This example asks at which biaxial strain in the (001) plane the volume per atom of Al2In4Sb3P3 (Cm) equals 27.2 Å³, to within 0.1 Å³. We answer it by calculations in the unnamed plane-wave code with PBEsol. Calculations are available only at the following settings: -1.5, 0, +1.5 and +3 %.

Our starting point is 0 %, which gives 27.8 Å³.

The value so far is too high. Since stretching a crystal usually gives it more volume, the next setting should lie on the side this indicates, so we try -1.5 %. It gives 27.3 Å³.

This lies close enough to the target, and we stop here.